**Finding the biaxial strain in its plane that gives Ge2SeS (single layer) a chosen band gap**

This section looks for the biaxial strain in its plane that gives Ge2SeS (single layer) a band gap of 1.31 eV, allowing a tolerance of 0.02 eV. The calculations were carried out with r2SCAN+rVV10 in VASP 6.6.1. The geometries come from an earlier relaxation with PBEsol. Because the available runs cover just 0, +1, +2 and +4 %, the question can only be answered to the resolution of these settings.

Starting at 0 % gives a value of 1.23 eV.

The first run used the setting at one end of the available range, and the value it gave was too low. This meant that only the settings on one side of it were left to try, so the next run used +2 %, which gave 1.40 eV.

The last two runs, joined by a straight line, point to about +0.9 %. At +1 %, the closest setting to that, the value is 1.32 eV.

As this falls within the tolerance, no further runs were needed.